## Screening crystals that contain calcium for a target formation energy

Among 9 crystals that contain calcium, the search looks for a formation energy of -1.363 eV/atom, within 0.060 eV/atom. Each candidate is calculated in turn with r2SCAN in VASP.

The table lists the mean nearest-neighbour distance of every candidate, taken from earlier calculations.

| candidate | structure | mean nearest-neighbour distance (Å) |
|---|---|---|
| Ca3GeSe4 | Pmmm | 2.917 |
| CaGa2 | P6_3/mmc | 2.758 |
| Ca3CdC4O12 | P-1 | 1.499 |
| Ba3CaZr4O12 | P-42m | 2.222 |
| CaMgBiF | P4/nmm | 2.668 |
| SrCaAsI | Pmm2 | 2.946 |
| Ca3WO6 | Fm-3m | 2.135 |
| CaZnO2 | I4_1/amd | 2.080 |
| Ca5Se4S | Immm | 2.928 |

Earlier results for crystals that contain calcium show that those with a larger mean nearest-neighbour distance mostly have a higher formation energy. This guides the choice here.

The first candidate is Ca5Se4S. Its formation energy comes out at -2.342 eV/atom. That is too low, so a crystal with a larger mean nearest-neighbour distance is next: SrCaAsI, at 2.946 Å. It gives -1.383 eV/atom. With this result the search is complete: this crystal meets -1.363 eV/atom.